For Sr2TiSnO6 (I4/m), the strain along [001] under uniaxial stress is to be found at which the minimum direct gap equals 3.05 eV to within 0.01 eV. The question is answered by calculations with PBEsol, using SIESTA 5.4.2. No settings other than -1.6, -0.8, 0, +0.8 and +1.6 % were considered in the calculations.

The search is started at +0.8 %, where 2.96 eV is obtained. As the value is too low and a single run gives no direction, a further run at +1.6 % is required. It gives 2.94 eV. The last step moved away from the target. A run at 0 %, on the other side, gives 2.98 eV. The last step did not go far enough, although in the right direction. The next run is made at −0.8 %, yielding 3.01 eV. By a linear estimate from the last two runs, the target lies at about −1.87 %. The run is made at the nearest available setting, −1.6 %, and gives 3.05 eV. The deviation from the target is within the tolerance. The search was therefore closed.